Calculations with HSE06 in the unnamed code, carried out for one candidate at a time, are used to find which of 12 crystals of space group R-3m has a band gap of 4.056 eV within 0.200 eV. Before these calculations, the structures had been relaxed using r2SCAN.

The mean atomic mass of each candidate is already known and is listed below.

```
candidate,mean atomic mass (u)
ScInN2,46.95
LiCuCl2,35.35
CsCd4P3,84.43
RhIr,147.56
Sc2GeS,48.65
Ba3P2O8,46.30
MgZnO2,30.42
TaNiSi4,58.66
Hf2Al3Rh,90.14
KYS2,48.03
RbBiO2,81.61
TiV2C2,34.75
```

Earlier results for crystals of space group R-3m show that those with a higher mean atomic mass mostly have a smaller band gap. This trend guides the choice of candidates. The first candidate is RbBiO2, with a band gap of 1.696 eV. A result below the target calls for a crystal with a lower mean atomic mass. The next candidate, ScInN2 (46.95 u), gives 3.084 eV. Since the result is too low, TiV2C2 is chosen next for its lower mean atomic mass (34.75 u). Its calculation yields 0.000 eV. With TiV2C2, the result moves away from the target, which shows that the mean atomic mass is not all that counts. The search is continued. Since the result is too low, MgZnO2 is chosen next for its lower mean atomic mass (30.42 u). Its calculation yields 4.112 eV. With its result inside the tolerance, this crystal is the one sought, and no further candidates are examined.